### The band gap of Be3CS (P3m1) as a function of biaxial strain in the (0001) plane

My aim in this section is to find the biaxial strain in the (0001) plane at which Be3CS (P3m1) attains a band gap of 1.512 eV, to within 0.020 eV. The calculations were done with TPSS, using Quantum ESPRESSO. The atomic positions and cell shapes are those obtained by an earlier relaxation with PBE+D3(BJ). The available data are limited to the settings -3.6, -2.4, -1.2 and 0 %.

The first run, at 0 %, gives 1.572 eV. I began at one end of the range of settings, and the result there was too high. All remaining candidates lie on the opposite side, so the second run uses -2.4 %. It gives 1.420 eV.

Drawing a straight line through the two most recent points, I expect the target at about -0.9 %. The nearest setting I can use is -1.2 %, giving 1.512 eV. The result falls within the tolerance, and three runs were enough to reach it.